### Crystals that contain tin: which one has the wanted volume per atom

Which of 13 crystals that contain tin has a volume per atom of 11.91 Å³, within 0.90 Å³? Candidates are calculated one at a time with PBE using ABINIT 10.8.3. The table below gives the known mean atomic mass of every candidate.

```
candidate,structure,mean atomic mass (u)
Sn2SeS,Pmm2,87.11
SnC,wurtzite,65.36
ZrTiSiSnO8,I-4m2,34.49
Cs2Sn4Br5Cl5,Cm,82.34
BaSrTiSnO6,F-43m,48.75
CsKSnCl6,F-43m,55.94
Si2GeSn,P3m1,61.88
SiSn,P-6m2,73.40
Rb2Sn4Br5Cl5,Cm,76.41
CsSnBr3,cubic perovskite,98.27
Pd3Sn,Cu3Au type,109.49
SnSb,P4/mmm,120.23
Si5GeSn2,P3m1,56.31
```

Candidates are chosen with one trend in mind. In earlier results for crystals that contain tin, those with a higher mean atomic mass mostly show a larger volume per atom.

The search starts with Rb2Sn4Br5Cl5. The result is 33.65 Å³.

The value is too high. The next crystal, ZrTiSiSnO8, has a lower mean atomic mass of 34.49 u. The result is 11.83 Å³.

The result is within the tolerance of the target. This crystal is the answer, found after two runs.